Choosing among films that contain tellurium to match a set electron affinity

The question here is which of 10 films that contain tellurium has an electron affinity of 3.4 eV, to within 0.1 eV. We calculate the electron affinity for one candidate at a time with PBEsol in GPAW. The band gap of each candidate is already known from earlier calculations and is listed below.

\begin{tabular}{lrrr}
\hline
candidate & crystal structure & film & band gap (eV) \\
\hline
Zn3TeSeS(100) & Imm2 & 8.1 Å & 1.6 \\
Ge4TeSeS2(010) & Cm & 9.9 Å & 0.6 \\
Y2TeO6(10-11) & R-3 & 19.5 Å & 2.9 \\
MgZnTe2(11-20) & P3m1 & 8.8 Å & 2.2 \\
BiSbTeO2(101) & – & 8 Å, Sb at the surface & 1.0 \\
BaTe(110) & rock salt & 7.4 Å & 0.9 \\
Ge2SnTe3(010) & Cm & 6.4 Å & 0.5 \\
PbTe(001) & rock salt & 6.4 Å & 1.1 \\
NaSbTeSe(11-20) & R3m & 10.6 Å & 0.8 \\
K4TeSe(11-20) & R-3m & 11.1 Å & 1.8 \\
\hline
\end{tabular}

Previous results for films that contain tellurium point to a trend: a larger band gap mostly comes with a smaller electron affinity. The search follows this trend.

1. We start with Y2TeO6(10-11), which gives 3.1 eV.
2. Too low, then, so we look for a smaller band gap and pick MgZnTe2(11-20) (2.2 eV). The result is 3.4 eV.

This is the crystal in question, found after two runs.